In this exercise I search 14 crystals that contain aluminium for a bulk modulus of 174 GPa, within 6 GPa, calculating one candidate at a time with PBEsol in Quantum ESPRESSO. From earlier calculations I already know the formation energy of every candidate:

```
candidate	formation energy (eV/atom)
Al2W3Mo3 (R32)	-0.160
AlN (wurtzite)	-1.499
Al3AsP2 (Imm2)	-0.528
Sc2AlGa3N6 (P31m)	-1.116
Al3SbAs2 (I-4m2)	-0.306
Al3Pb (Cu3Au type)	0.273
AlGa2SbP2 (Cm)	-0.314
Al2InN3 (P3m1)	-0.899
BaAl2Te4 (I422)	-0.853
AlIn3P4 (P-4m2)	-0.292
Al3PN2 (I-4m2)	-0.952
Sr2NbAlO6 (Fm-3m)	-3.120
LiAlGe (half-Heusler)	-0.303
NaAlGe (half-Heusler)	-0.029
```

Among crystals that contain aluminium, earlier results show that a higher formation energy mostly comes with a lower bulk modulus. So I use the formation energy to decide which candidate to try. I start with NaAlGe. The calculation gives 48 GPa. I need a higher value, so I go to a crystal with a lower formation energy. For AlN, with -1.499 eV/atom, I get 202 GPa. By a straight line through the two latest results, the target should lie at a formation energy near -1.232 eV/atom. The remaining crystal closest to this is Sc2AlGa3N6 (-1.116 eV/atom). Its result is 171 GPa. That fits 174 GPa within the tolerance, and the search ends after three runs.